In this example, the question is at which biaxial strain in the (001) plane the density of Ge2N2O (Cmc2_1) reaches 4.31 g/cm³, within 0.01 g/cm³. To answer it, we run calculations with PBE in CP2K. Before you choose, check which settings are available. The calculations exist only for 0, +1, +2 and +3 %.

Starting at 0 %, the result is 4.39 g/cm³.

So far the value is too high. Since stretching a crystal usually lowers its density, the next setting should lie on the side this points to, so we try +2 %. It gives 4.24 g/cm³.

Next, we draw a straight line through the last two points. It meets the target near +1.1 %, so we run at +1 %, the closest setting, and get 4.31 g/cm³.

We are now within the tolerance, which ends the search after three runs.

Below, each run from the steps above appears once, in the same order as in the text.

\begin{tabular}{lr}
\hline
strain (\%) & density (g/cm³) \\
\hline
0 & 4.39 \\
2 & 4.24 \\
1 & 4.31 \\
\hline
\end{tabular}